This search covered 14 crystals of three elements and sought a maximum zone-centre phonon frequency without LO shift of 489.0 cm⁻¹, within 20.0 cm⁻¹. Each candidate was calculated individually with PET-MAD-S 1.6 using UPET.

The bulk modulus of each candidate, known from earlier calculations, is listed below.

| candidate | structure | bulk modulus (GPa) |
|---|---|---|
| Ta5MoC6 | P-3m1 | 263.1 |
| BaNaF3 | cubic perovskite | 62.3 |
| GePb4C3 | Amm2 | 63.1 |
| ZrHfSi2 | Pmc2_1 | 133.7 |
| Ga7Sb5As2 | R3m | 53.0 |
| Si2Sn3C3 | P3m1 | 115.5 |
| Ti2AlGa | Pmmm | 111.3 |
| Si3GeSn2 | I-4m2 | 64.2 |
| SrSnO3 | cubic perovskite | 160.5 |
| GeSn2Pb | P-4m2 | 43.2 |
| GeSn2Sb | Cm | 53.9 |
| YGaN2 | Cm | 129.5 |
| SrAgSi3 | I4mm | 72.6 |
| TiTa3C3 | R3m | 237.7 |

Among crystals of three elements, a higher bulk modulus had mostly gone with a higher maximum zone-centre phonon frequency without LO shift in earlier results, and this was used to select the next candidate. First, 642.5 cm⁻¹ was obtained for Si2Sn3C3. The result exceeded the target, so a candidate with a lower bulk modulus was calculated next. For BaNaF3, with 62.3 GPa, the result was 491.4 cm⁻¹. This value fell within the tolerance, so the crystal was accepted and the search was concluded.